Which strain along [1-100] under uniaxial stress gives NbWTeSe3 (P3m1) a density of 7.988 g/cm³, within 0.007 g/cm³? This is found by calculation, with rev-vdW-DF2 in VASP 6.6.1. The available settings are -1, 0, +1 and +2 %, and no others.

First run at 0 %: the result is 7.948 g/cm³. The value so far is too low. Since stretching a crystal usually lowers its density, the next setting is −1 %, on the side this points to. It gives 7.990 g/cm³. The result is within the tolerance. The search is complete after two runs.